I look for a density of states near the Fermi level of 0.128 states/eV per atom, within 0.020 states/eV per atom, among 11 crystals that contain germanium. Each candidate is calculated separately with LDA in GPAW 26.7.0. I relaxed all crystal structures with rev-vdW-DF2 before these calculations. The mean atomic mass of each candidate is already known:

| candidate | structure | mean atomic mass (u) |
|---|---|---|
| GeS | NiAs type | 52.34 |
| GeTe3S | Cm | 97.50 |
| Ge2SnC3 | P3m1 | 50.00 |
| GeSn5C4 | P3m1 | 71.42 |
| Si2Ge2SnC | P3m1 | 55.36 |
| Si4Ge2SnC3 | P3m1 | 41.23 |
| CuGeO2 | Cmc2_1 | 42.04 |
| Ga2Ge2Te5 | P-3m1 | 102.52 |
| Ta2Ge2SnC | P3m1 | 106.31 |
| NbGe2SbTe5 | P3m1 | 110.88 |
| TaGe2SbTe5 | P3m1 | 120.66 |

Earlier results for crystals that contain germanium show that those with a higher mean atomic mass mostly have a higher density of states near the Fermi level. I use this to choose candidates.

First candidate: Ga2Ge2Te5. Result: 0.378 states/eV per atom. That is above the target. Next is GeS, with a lower mean atomic mass of 52.34 u. Result: 0.138 states/eV per atom. This crystal fits, which ends the search.